# Minimum direct gap across films with (11-20) faces that contain fluorine and the search for a target value

The question here is which of 8 films with (11-20) faces that contain fluorine has a minimum direct gap of 1.37 eV, within 0.20 eV. The minimum direct gap is calculated with PBE in GPAW, one candidate at a time. We already have the mean nearest-neighbour distance of each candidate from earlier calculations. I have listed them here:

| candidate | crystal structure | film | mean nearest-neighbour distance (Å) |
|---|---|---|---|
| BaCaF4(11-20) | R-3m | 8.4 Å | 2.376 |
| BaSnF6(11-20) | R-3 | 7.6 Å | 2.087 |
| NaYF4(11-20) | R-3m | 5.9 Å | 2.195 |
| Sr4N2ClF(11-20) | – | 8 Å, Cl at the surface | 2.495 |
| YAgF4(11-20) | R-3m | 7.9 Å | 2.229 |
| Pb2PF(11-20) | R-3m | 4.2 Å | 2.459 |
| Sr2NF(11-20) | R-3m | 7.6 Å | 2.445 |
| Sr4BrN2F(11-20) | – | 8 Å, Br at the surface | 2.500 |

Among films with (11-20) faces that contain fluorine, a larger mean nearest-neighbour distance has mostly gone with a smaller minimum direct gap in earlier results. That helped decide which candidate to try.

I started with BaSnF6(11-20), which gave 5.31 eV.

Since the result is above the target, I moved to a larger mean nearest-neighbour distance and took BaCaF4(11-20) (2.376 Å), which gave 5.52 eV.

Here the rule of thumb failed: BaCaF4(11-20) moved the result away from the target. Other things besides the mean nearest-neighbour distance play a part, and the search went on. Since the result is above the target, I moved to a larger mean nearest-neighbour distance and took Sr4N2ClF(11-20) (2.495 Å), which gave 0.71 eV.

Drawing a straight line through the last two results, the target should lie near a mean nearest-neighbour distance of 2.479 Å. The closest remaining candidate is Pb2PF(11-20) (2.459 Å), which gave 1.49 eV.

Since that is close enough to 1.37 eV, this crystal is the one the search was meant to find, and the search ends after four runs.